The aim is to find the biaxial strain in the (0001) plane at which the density of Ga3As2P (P3m1) reaches 4.81 g/cm³, within 0.01 g/cm³. Calculations with PBE in VASP 6.6.1 answer this. Runs were possible only at the settings -1.5, -0.75, 0, +0.75 and +1.5 %.

The first run, at -1.5 %, gives 4.86 g/cm³. The result so far is too high. It is known that stretching a crystal usually lowers its density. The next run therefore uses -0.75 %. It gives 4.81 g/cm³. The search stops here. The setting -0.75 % yields 4.81 g/cm³, meeting the target after two runs.